Which of the films with (110) faces has the wanted electron affinity?

The search covers 13 films with (110) faces, looking for an electron affinity of 1.3 eV within 0.1 eV. I calculated the electron affinity for one candidate at a time, with r2SCAN+D3(BJ) in VASP 6.6.1. For the crystal structures, a relaxation with another method, r2SCAN, was done first. We already have the band gap of each candidate from previous calculations. They are:

```
candidate      crystal structure    film  band gap (eV)
Na3BrCl2(110)             I4/mmm  11.4 Å          5.555
BaO2(110)                 I4/mmm  16.0 Å          2.721
SnSeS(110)                  Imma  10.6 Å          0.853
InAs(110)            zinc blende   8.6 Å          1.154
CuCl(110)            zinc blende   9.4 Å          1.461
CsTlICl(110)                P4mm   6.8 Å          3.881
CsKF2(110)                P4/mmm  11.4 Å          5.235
Mg2Si(110)          antifluorite   9.0 Å          0.754
AlAs(110)            zinc blende  18.1 Å          1.317
AlN(110)             zinc blende  15.5 Å          3.300
Na3Sb(110)                 Fm-3m  10.7 Å          0.675
Li2SiO3(110)              Cmc2_1  14.0 Å          4.998
NaH(110)               rock salt  11.9 Å          3.388
```

A helpful pattern from earlier work on films with (110) faces is that those with a larger band gap mostly have a smaller electron affinity. We can use that to decide which candidate to try.

The search begins with SnSeS(110). Its electron affinity is 5.2 eV.

This is more than the target, which points toward a larger band gap. CsKF2(110), with 5.235 eV, gives 0.3 eV.

From a linear estimate based on the last two results, a band gap of about 4.341 eV is needed. Among the remaining crystals CsTlICl(110), at 3.881 eV, is nearest to that. It gives 1.3 eV.

That is close enough to 1.3 eV, so the search stops with this crystal.